Here the target is a volume per atom of 15.34 Å³ for LiAl (Fd-3m), within 0.01 Å³, and the quantity we vary is the strain along [001] under uniaxial stress. Calculations are done with PBE+D3(BJ) in CP2K 2026.2. Keep in mind that calculations are available only at 0, +1, +2 and +3 %, so the answer has to be one of these settings.

We start at +1 % and obtain 15.23 Å³. So far the result is too low. Recall that stretching a crystal usually gives it more volume. Following that, we try +2 % next and obtain 15.28 Å³. Drawing a straight line through the last two results, we expect the target at about +3.2 %. The nearest setting we can use is +3 %, and it gives 15.34 Å³. The target is met within the tolerance, and the search is complete.